# Selecting from films that contain strontium by surface energy

Which of 10 films that contain strontium has a surface energy of 0.90 J/m², to within 0.03 J/m²? Each candidate is calculated in turn with PET-OMAD-S in UPET. The mean nearest-neighbour distance of each candidate, known from earlier calculations, is listed below.

| candidate | crystal structure | film | mean nearest-neighbour distance (Å) |
|---|---|---|---|
| BaSrAlGa3(11-20) | P3m1 | 4.4 Å | 2.746 |
| SrAl2InSb(11-20) | P3m1 | 4.5 Å | 2.836 |
| SrCuSb(11-20) | P6_3/mmc | 8.9 Å | 2.731 |
| BaSrCa8(110) | P4/m | 18.6 Å | 3.839 |
| Sr2ZrHfN4(010) | C2/m | 5.0 Å | 2.252 |
| BaSrSi4(100) | I-4m2 | 6.7 Å | 2.619 |
| Sr2Cu6P5(101) | I4/mmm | 8.1 Å | 2.405 |
| Sr2ZrTiO6(100) | I4/m | 11.2 Å | 2.041 |
| Sr2HfO4(010) | Pbam | 10.3 Å | 2.160 |
| SrMgSe2(110) | P4/mmm | 14.8 Å | 2.817 |

For films that contain strontium, previous results suggest that the surface energy is mostly lower when the mean nearest-neighbour distance is larger, and the candidates are chosen with this in mind.

The first calculation, for SrAl2InSb(11-20), gives a surface energy of 0.53 J/m². Too low, so Sr2Cu6P5(101) is chosen next for its smaller mean nearest-neighbour distance of 2.405 Å. Its result is 0.88 J/m². Sr2Cu6P5(101) meets the target with 0.88 J/m², after two runs.